## What pressure brings Ga2S3 (Imm2) to the wanted volume per atom

Problem: find the pressure for which the volume per atom of Ga2S3 (Imm2) is 19.36 Å³, within 0.10 Å³. Method: calculations with PET-OMAD-S, carried out in UPET 0.3.1. We are restricted to runs at 0, 2, 4 and 6 GPa.

At 0 GPa, the first calculation gives 21.27 Å³. It is known that pressure lowers the volume per atom. Since the value so far is too high, this points the search toward 2 GPa, and that setting gives 20.17 Å³.

The linear estimate from the last two runs is about 3.5 GPa. The closest setting we can use is 4 GPa, and there the result is 19.38 Å³. No more runs are needed, since this result is within the tolerance of the target.